## A chosen density for Mg2Sn (antifluorite), reached by varying the pressure

The target for Mg2Sn (antifluorite) is a density of 3.750 g/cm³, within 0.020 g/cm³. The setting to find is the pressure, and PET-OMat-S calculations in UPET are used for it. Keep in mind that runs are restricted to 0, 1.5, 3, 4.5 and 6 GPa.

Run one is at 0 GPa and yields 3.526 g/cm³. We are too low at the moment. Since pressure raises the density, 1.5 GPa is the sensible next step. It comes out at 3.644 g/cm³.

Drawing a straight line through the last two results gives roughly 2.8 GPa. The nearest setting we can use is 3 GPa, and it gives 3.754 g/cm³. This meets the target, and we stop.